### Finding the pressure that gives Al5GaAs3P3 (P3m1) a chosen minimum direct gap

Calculations with r2SCAN in VASP determine the pressure that brings the minimum direct gap of Al5GaAs3P3 (P3m1) to 2.085 eV within 0.010 eV. Of all settings, only 0, 1, 2 and 4 GPa can be used for runs.

Run 1 at 0 GPa: 1.983 eV.

With the value from the extreme setting too low, the search moves inward to 2 GPa, which gives 2.088 eV. That matches 2.085 eV within tolerance, and the search stops here, after two runs.